# A screen of crystals of space group Pmmm for a desired Debye temperature

Among 11 crystals of space group Pmmm, the search is for a crystal with a Debye temperature of 556.2 K, within 10.0 K, and the candidates are taken one by one and calculated with PET-OMAD-S using UPET. The table below gives the volume per atom of the candidates, taken from earlier calculations.

```
candidate   volume per atom (Å³)
TiTaMo2                    15.84
Zn2PdPt                    13.83
Ti3VSi2Ge2                 14.47
TiTaAl2                    16.02
CsGeI2Cl                   36.01
Hf3TiC4                    11.72
CsSnI2Cl                   40.47
ZrTi7Si8                   14.53
CaZn2SbN                   17.38
CsPbI2Cl                   42.07
GaCdCu                     17.56
```

Among crystals of space group Pmmm, a larger volume per atom has mostly gone together with a lower Debye temperature in earlier results, which provides a guide for the search.

The first candidate is CsPbI2Cl, and its Debye temperature is calculated to be 90.7 K.

The result lies below the target, so the next candidate should have a smaller volume per atom. This is Hf3TiC4, whose volume per atom is 11.72 Å³, and it yields 552.3 K.

This crystal thus meets the target of 556.2 K, which concludes the search.